The task is to find, among 11 crystals that contain gallium, a crystal whose band gap is 2.42 eV, to within 0.04 eV. Each candidate is calculated in turn with GLLB-SC in GPAW 26.7.0. These calculations start from structures that had been relaxed with r2SCAN+D3(BJ), not with the method used for the values themselves. Each candidate's mean atomic mass is known in advance. The values are as follows.

<table>
<tr><th>candidate</th><th>mean atomic mass (u)</th></tr>
<tr><td>Ga2TeSe (Cm)</td><td>87</td></tr>
<tr><td>Ga4TeSe3 (P2/m)</td><td>80</td></tr>
<tr><td>Ga6In2Se5S3 (P3m1)</td><td>71</td></tr>
<tr><td>Ga4In2SeS5 (Cm)</td><td>62</td></tr>
<tr><td>GaSe (C2/m)</td><td>74</td></tr>
<tr><td>ZnGa2S4 (I-42m)</td><td>48</td></tr>
<tr><td>Al2Ga6Te3Se3S2 (Pm)</td><td>72</td></tr>
<tr><td>GaInSe2 (P3m1)</td><td>86</td></tr>
<tr><td>Ga2SeS (P-3m1)</td><td>63</td></tr>
<tr><td>GaSe (P6_3mc)</td><td>74</td></tr>
<tr><td>Ga4Se3S (Cm)</td><td>68</td></tr>
</table>

In earlier results for crystals that contain gallium, the mean atomic mass and the band gap have mostly moved in opposite directions, so that a higher mean atomic mass usually means a smaller band gap. We follow this pattern when choosing the next candidate.

We begin with Ga6In2Se5S3. Its band gap comes out as 1.49 eV. That is too low, so the next candidate should have a lower mean atomic mass: ZnGa2S4, at 48 u. It gives 3.54 eV. A straight line through the last two results puts the target at a mean atomic mass of about 61 u. Of the remaining candidates, Ga4In2SeS5 comes nearest, with 62 u, and gives 2.00 eV. After three runs, it is worth taking stock. The rule behind the search, together with the values computed so far, places the wanted mean atomic mass between 48 u and 62 u. None of the candidates left to try has a value in that interval, so the search stops at this point. Of the crystals computed, Ga4In2SeS5 came closest, at 2.00 eV.